A target heat capacity at 300 K among crystals that contain copper

Which of 11 crystals that contain copper has a heat capacity at 300 K of 16.19 J/(K·mol of atoms), within 0.08 J/(K·mol of atoms)? We calculate the heat capacity at 300 K for one candidate at a time with PBEsol in VASP 6.6.1. Below, the candidates are listed with their known mean atomic mass.

| candidate | structure | mean atomic mass (u) |
|---|---|---|
| MgCu2 | cubic Laves | 50 |
| CuGeP2 | I-42d | 50 |
| CuBO2 | I-42d | 27 |
| GaCuTe2 | I-42d | 97 |
| GaCuSe2 | I-42d | 73 |
| GaInCu2Te4 | I-4 | 103 |
| Al2CuRh | P4/mmm | 55 |
| Li2CuAs | P6_3/mmc | 38 |
| AlCu3 | Cu3Au type | 54 |
| SrCuO2 | P4/mmm | 46 |
| GaCuS2 | I-42d | 49 |

The search is guided by earlier results for crystals that contain copper: where the mean atomic mass is higher, the heat capacity at 300 K is mostly higher too.

1. First we calculate MgCu2: the heat capacity at 300 K is 24.16 J/(K·mol of atoms).
2. The result exceeds the target. We pick a crystal with a lower mean atomic mass, CuBO2 at 27 u, and obtain 16.15 J/(K·mol of atoms).

This is the crystal the search was looking for.